## Screening crystals that contain copper for a target effective hole mass

Among 11 crystals that contain copper, one with an effective hole mass of 0.969 mₑ, within 0.030 mₑ, is sought. Candidates are calculated one at a time with r2SCAN in the unnamed plane-wave code.

Earlier calculations give the following values of minimum direct gap for the candidates:

```
candidate            minimum direct gap (eV)
Ga3CuP2Te2 (P-4m2)                      0.58
Zn2AlCuS4 (I-42m)                       2.20
Ga3CuP2S2 (P-4m2)                       1.07
LuCuSeS (I4_1md)                        1.85
TiZnCu2Se2S2 (Fmm2)                     0.80
MgCu2SiSe3S (Cm)                        1.46
Cu2GeTeS2 (Imm2)                        0.48
LiCuS (P4_2/mmc)                        0.77
InCu2BSe4 (I-4)                         0.96
TiZnCuAgS4 (I-4)                        1.14
ZnCuAgGeS4 (I-4)                        0.73
```

The choice is guided by earlier results for crystals that contain copper: where the minimum direct gap is larger, the effective hole mass is mostly larger as well.

Starting with TiZnCuAgS4 gives 1.924 mₑ.

To bring the value down, Ga3CuP2Te2 with a smaller minimum direct gap (0.58 eV) is calculated next: 0.219 mₑ.

By a straight line through the last two results, the target lies at a minimum direct gap of about 0.83 eV. TiZnCu2Se2S2 (0.80 eV) is nearest and yields 0.964 mₑ.

The value falls inside the tolerance, so the search stops with this crystal.